For NdTaO4 (P2/c), we look for the biaxial strain in the (010) plane at which the volume per atom comes to 12.795 Å³, allowing a deviation of 0.020 Å³. Each run uses PBEsol in VASP 6.6.1. Calculations are available only at the following settings: -2, -1, 0, +1 and +2 %.

At +1 %, the first result is 13.060 Å³. Physics tells us that stretching a crystal usually gives it more volume. With the current value too high, the search moves to 0 %, which gives 12.930 Å³. Fitting a straight line to the last two results puts the target at roughly -1.0 %. Running at -1 %, the nearest setting, gives 12.802 Å³. That value lies close enough to the target of 12.795 Å³, and the search stops after three runs.